Which biaxial strain in the (001) plane gives RbKAu2O4 (Amm2) the minimum direct gap we want

The question here is at which biaxial strain in the (001) plane the minimum direct gap of RbKAu2O4 (Amm2) reaches 3.770 eV, within 0.007 eV. We answer it with HSE06@PBE calculations in GPAW. We relaxed the structures with PBEsol first and then ran the calculations on them. Runs can only be done at the following settings: -3, -2, -1 and 0 %.

At 0 %, the first calculation gives 3.663 eV.

The first run already used the setting at one end of the range, and the result came out too low. That leaves only the settings on one side, so the next run uses -2 %, which gives 3.774 eV.

This is close enough to the target of 3.770 eV, which ends the search after two runs.